### Search over biaxial strain in the (0001) plane for a set density of AlGa4As3P2 (R3m)

The question is which biaxial strain in the (0001) plane brings the density of AlGa4As3P2 (R3m) to 4.608 g/cm³, within 0.007 g/cm³. Calculations with PET-OMAD-S in UPET answer it. Runs are possible only at -1, -0.5, 0, +0.5 and +1 %.

Run one is at 0 %. It gives 4.535 g/cm³. The value so far is too low. It is known that stretching a crystal usually lowers its density. This points to −0.5 %. The run there gave 4.569 g/cm³.

The linear estimate from the last two runs is about −1.07 %. The closest setting on offer is −1 %. The result is 4.604 g/cm³. The value falls inside the tolerance. The search took three runs in all.